For SiGe (Imm2), we look for the biaxial strain in the (001) plane that brings the volume per atom to 21.7 Å³, allowing a tolerance of 0.1 Å³. Each run is a PBE calculation in GPAW 26.7.0. The settings open to us are limited to -2, -1, 0, +1 and +2 %, so only these can be considered.

At 0 %, the first calculation yields 22.1 Å³. The result is too high. Physics helps with the next choice here: stretching a crystal usually gives it more volume. Following this, we move to −1 %, which gives 21.7 Å³. This is within the tolerance, so the search ends here.